# Finding the right pressure for a target volume per atom of CaCuSO (Pmmm)

At what pressure is the volume per atom of CaCuSO (Pmmm) equal to 13.39 Å³, within 0.10 Å³? We settle this with PBEsol calculations in CP2K. Keep in mind that the runs are limited to 0, 5, 10, 15 and 20 GPa.

A first run at 5 GPa comes out at 15.30 Å³. The current value is too high. From physics, pressure lowers the volume per atom, so the search moves on to 15 GPa. The result is 13.93 Å³. Drawing a straight line through the last two results, we expect the target at about 18.9 GPa. At 20 GPa, the nearest setting we can use, the result is 13.42 Å³. That is within the tolerance, so the search ends here after three runs.